## Matching a target minimum direct gap within films that contain aluminium

Using PBEsol in the unnamed code, we calculate the minimum direct gap of 11 films that contain aluminium one by one until one comes within 0.05 eV of 1.78 eV. From previous calculations, we already know the mean nearest-neighbour distance of every candidate. They are listed below.

```
candidate              crystal structure                     film  mean nearest-neighbour distance (Å)
AlN(110)                     zinc blende                   13.9 Å                                 1.86
Al2Ga2In2As3P3(10-10)                  –    7 Å, P at the surface                                 2.40
AlGaInSb3(100)                      Imm2                   11.1 Å                                 2.68
AlAuTe2(11-20)                      P3m1                    6.6 Å                                 2.65
AlGaAsN(11-20)                      P3m1                    5.3 Å                                 2.01
AlGaInSb2P(110)                   C222_1                   17.2 Å                                 2.56
AlAuAsBr(010)                         Cc                    9.1 Å                                 2.42
AlGa4N5(10-10)                         –  14 Å, Al at the surface                                 1.89
AlInP2(11-20)                       P3m1                    6.0 Å                                 2.39
Al2Ga2InSb5(11-20)                   R3m                    4.4 Å                                 2.63
Al2In2PN3(010)                        Cm                    7.0 Å                                 1.96
```

In earlier results for films that contain aluminium, the crystals with a smaller minimum direct gap were mostly the ones with a larger mean nearest-neighbour distance, so we use the mean nearest-neighbour distance to guide the search.

We start with AlGaInSb2P(110), which gives 0.77 eV.

The result is below the target, so we move to a smaller mean nearest-neighbour distance and try AlGaAsN(11-20), at 2.01 Å. It gives 1.15 eV.

That is too low, so we pick a crystal with a smaller mean nearest-neighbour distance next: AlN(110), whose mean nearest-neighbour distance is 1.86 Å. It gives 2.72 eV.

A straight line through the last two results puts the target at a mean nearest-neighbour distance of about 1.95 Å. Of the candidates left, Al2In2PN3(010) comes nearest (1.96 Å), and it gives 1.07 eV.

From the last two results, a straight line suggests a mean nearest-neighbour distance of about 1.92 Å. Among the remaining crystals, AlGa4N5(10-10) with 1.89 Å is closest. It gives 1.82 eV.

The result falls inside the tolerance, so this crystal is the one we were after.